For GaIn3Te2Se2 (P3m1), I searched for the biaxial strain in the (0001) plane that sets its volume per atom to 31.7 Å³, within 0.1 Å³, using r2SCAN+D3(BJ) in VASP. I could only run the calculations at 0, +0.8, +1.6 and +2.4 %, so the answer has to come from those settings.

I began with +2.4 %, which gives 32.4 Å³.

So far the value was too high. It is well established that stretching a crystal usually gives it more volume, so the next setting to try was +0.8 %, and it gave 31.7 Å³.

This is within the tolerance, so the search is over.